Using VASP with PBE+D3(BJ), we search for the biaxial strain in the (100) plane that brings the volume per atom of W4Se5S3 (Cm) to 19.3 Å³ within 0.1 Å³. The accessible settings are restricted to -1.5, -0.75, 0, +0.75 and +1.5 %.

A first calculation at 0 % yields 18.9 Å³.

With the value too low, the next step follows from physics: stretching a crystal usually gives it more volume. Hence +1.5 %, giving 19.4 Å³.

With this result within tolerance, the search for 19.3 Å³ ends.